# Dependence of the mean nearest-neighbour distance of TiRu (CsCl type) on biaxial strain in the (110) plane

Calculations with PBEsol in VASP are used to locate the biaxial strain in the (110) plane at which the mean nearest-neighbour distance of TiRu (CsCl type) equals 2.6246 Å to within 0.0008 Å. Runs are available only at 0, +1, +2 and +3 %.

The search starts at 0 %, where the value is 2.6366 Å. A run at one limit of the range gave a value that is too high. The search can only move inward from there. Next comes +1 %, with a result of 2.6304 Å. The last two results, joined by a straight line, point to about +1.9 %. We run the nearest available setting, +2 %, and obtain 2.6250 Å. This is within the tolerance, and the search ends.